PBE+D3(BJ) calculations in CP2K, one candidate at a time, seek an ionisation energy of 4.897 eV (within 0.070 eV) among 11 films that contain aluminium. Before these calculations, each structure was relaxed with PBEsol.

Earlier calculations provide the band gap of every candidate, listed below.

<table>
<tr><th>candidate</th><th>crystal structure</th><th>film</th><th>band gap (eV)</th></tr>
<tr><td>AlGaO3(11-20)</td><td>R3c</td><td>9.8 Å</td><td>2.3</td></tr>
<tr><td>AlGaInAs3(11-20)</td><td>P3m1</td><td>4.1 Å</td><td>1.7</td></tr>
<tr><td>AlGa2P3(100)</td><td>I-4m2</td><td>7.7 Å</td><td>1.3</td></tr>
<tr><td>Al2InP3(010)</td><td>Imm2</td><td>5.9 Å</td><td>0.4</td></tr>
<tr><td>AlGa2As3(010)</td><td>Imm2</td><td>6.0 Å</td><td>0.2</td></tr>
<tr><td>Al2Ga2SbAs3(11-20)</td><td>R3m</td><td>10.2 Å</td><td>0.5</td></tr>
<tr><td>AlGa4AsP4(100)</td><td>Imm2</td><td>7.8 Å</td><td>1.2</td></tr>
<tr><td>AlBN2(11-20)</td><td>P3m1</td><td>4.3 Å</td><td>1.8</td></tr>
<tr><td>AlInO3(100)</td><td>C2/m</td><td>18.9 Å</td><td>2.5</td></tr>
<tr><td>AlGaInP3(010)</td><td>Imm2</td><td>4.0 Å</td><td>1.7</td></tr>
<tr><td>AlGa4P5(100)</td><td>I-4m2</td><td>3.9 Å</td><td>1.9</td></tr>
</table>

In earlier results for films that contain aluminium, the ionisation energy is mostly higher where the band gap is larger. Candidates are chosen accordingly.

1. The search starts with AlInO3(100), whose ionisation energy comes out as 6.693 eV.
2. This is too high, so a crystal with a smaller band gap comes next: Al2Ga2SbAs3(11-20), with 0.5 eV. It gives 4.891 eV.

The result is within the tolerance, and this crystal is the one sought.